# Tuning the density of states near the Fermi level of Si3Ge3Sn2C2 (R3m) by biaxial strain in the (0001) plane

At which biaxial strain in the (0001) plane does the density of states near the Fermi level of Si3Ge3Sn2C2 (R3m) come to 0.143 states/eV per atom, within 0.006 states/eV per atom? We answer this with calculations using PBEsol in VASP. Calculations were possible only at -2.4, -1.2, 0, +1.2 and +2.4 %.

The first run, at 0 %, gives 0.177 states/eV per atom. This is too high, but a single point does not show the direction, so we make a second run at +1.2 %. The result is 0.146 states/eV per atom. Since the result now agrees with the target within the tolerance, no further runs are needed.